The aim was to find, among 10 crystals that contain zinc, a crystal whose Young's modulus is 66 GPa to within 4 GPa. Each candidate was calculated separately using MACE-MPA-0 in MACE.

The mean nearest-neighbour distance of each candidate is known from earlier calculations and is listed below.

```json
[
  {"candidate": "Zn2GaAgTe4 (I-42m)", "mean nearest-neighbour distance (Å)": 2.70},
  {"candidate": "MgZnCdTeSe2 (Cmc2_1)", "mean nearest-neighbour distance (Å)": 2.60},
  {"candidate": "MgZn2S3 (P3m1)", "mean nearest-neighbour distance (Å)": 2.38},
  {"candidate": "Zn2CdTe2S (Cm)", "mean nearest-neighbour distance (Å)": 2.52},
  {"candidate": "Zn3CdSeS3 (Amm2)", "mean nearest-neighbour distance (Å)": 2.42},
  {"candidate": "CaZnO2 (P-6m2)", "mean nearest-neighbour distance (Å)": 2.18},
  {"candidate": "Zn3TeSeS (P3m1)", "mean nearest-neighbour distance (Å)": 2.46},
  {"candidate": "Mg2Zn3CdO6 (Pm)", "mean nearest-neighbour distance (Å)": 2.14},
  {"candidate": "ZnPtO2 (R-3m)", "mean nearest-neighbour distance (Å)": 2.00},
  {"candidate": "Ca2ZnO3 (P-3m1)", "mean nearest-neighbour distance (Å)": 2.31}
]
```

The choice of the next candidate is guided by earlier results for crystals that contain zinc, in which a larger mean nearest-neighbour distance mostly coincided with a lower Young's modulus.

The first candidate is MgZnCdTeSe2, with a calculated Young's modulus of 47 GPa. Since the result is below the target, I chose a crystal with a smaller mean nearest-neighbour distance, namely Zn2CdTe2S (2.52 Å), which gave 51 GPa. A linear estimate from the last two points places the target near a mean nearest-neighbour distance of 2.22 Å. The closest remaining candidate is CaZnO2, at 2.18 Å, which yielded 92 GPa. That is too high, so the next candidate should have a larger mean nearest-neighbour distance: Ca2ZnO3, at 2.31 Å. It gave 108 GPa. The result for Ca2ZnO3 moved away from the target, against the rule of thumb, so the mean nearest-neighbour distance is evidently not all that counts. Since the result is above the target, I chose a crystal with a larger mean nearest-neighbour distance, namely Zn3CdSeS3 (2.42 Å), which gave 65 GPa. The target is met by Zn3CdSeS3, with 65 GPa. In total, five runs were needed.